Question: at what biaxial strain in the (0001) plane is the band gap of W4TeSe7 (P3m1) equal to 0.725 eV, within 0.002 eV? Method: PBE+D3(BJ) calculations with GPAW. The choice is limited to -3, -1.5, 0, +1.5 and +3 %, the only settings at which runs can be made.

The first run, at +3 %, gives 0.366 eV. The first result, taken at an end of the range, was too low. That leaves settings on one side only, so we go on with 0 %, which yields 0.680 eV. Closer, but not there yet, so the next run goes on to −3 %: 0.724 eV. This meets the target within the tolerance, and the search ends.